Which of the phosphorus-doped crystals has the substitution energy I am after

Goal: among 12 phosphorus-doped crystals, one with a substitution energy of 1.16 eV, within 0.20 eV. I run r2SCAN+rVV10 in the unnamed plane-wave code on the candidates one after the other. The change in volume per atom for every candidate is known from previous runs. Here they are:

\begin{tabular}{lrrr}
\hline
candidate & crystal structure & defect & change in volume (\%) \\
\hline
LiNbO3 & R-3 & P-doped, cell of 40 atoms & 6.8 \\
Ti2AlN & P6\_3/mmc & P-doped, cell of 32 atoms & 3.6 \\
SiSnTe & P4/nmm & P-doped, cell of 24 atoms & -2.1 \\
WMo3Te4S4 & P3m1 & P-doped, cell of 48 atoms & -0.4 \\
WMoTe2S2 & P-6m2 & P-doped, −1.6\% biaxial strain in the (0001) plane, cell of 24 atoms & -1.1 \\
GeSb2Te4 & R3m & P-doped, cell of 28 atoms & -2.9 \\
TaS2 & R3m & P-doped, cell of 24 atoms & -0.5 \\
WMo3Te5S3 & Cm & P-doped, cell of 24 atoms & -1.0 \\
Cu3AsS4 & I-42m & P-doped, cell of 32 atoms & -1.3 \\
GeNi2O4 & spinel & P-doped, cell of 56 atoms & 2.2 \\
TiFe4Si3 & P4/mmm & P-doped, cell of 32 atoms & -0.2 \\
Ge4SnTe4Se & R3m & P-doped, cell of 30 atoms & -3.4 \\
\hline
\end{tabular}

From what I have seen before for phosphorus-doped crystals, the change in volume per atom and the substitution energy tend to rise together. I pick candidates on that basis.

For P-doped Cu3AsS4, the first candidate, the result is -0.61 eV. That is too low, so next is a crystal with a larger change in volume per atom: P-doped GeNi2O4, at 2.2 %. It gives 5.47 eV. By a straight line through the last two points, the target lies at a change in volume per atom of about -0.3 %. Of the candidates left, P-doped TiFe4Si3 is closest with -0.2 %. It gives 1.14 eV. That matches 1.16 eV within tolerance, so I have my crystal.